# Finding the biaxial strain in the (001) plane that gives Mn5CdSe (P4/mmm) a wanted strain normal to the plane

Our aim is to tune the biaxial strain in the (001) plane until the strain normal to the plane of Mn5CdSe (P4/mmm) equals 0.82 % within 0.20 %, with every step computed using PBEsol in VASP. Runs can be made at -1.6, -0.8, +0.8 and +1.6 %, but not at values in between or beyond these.

Starting at +1.6 %, we obtain -1.67 %. The result up to this point is too low. It is known that a crystal that is stretched in a plane usually gets thinner across it, so the setting has to be shifted accordingly, and with -0.8 % the calculation gives 0.87 %. This lies within the tolerance of the target, so the search ends here.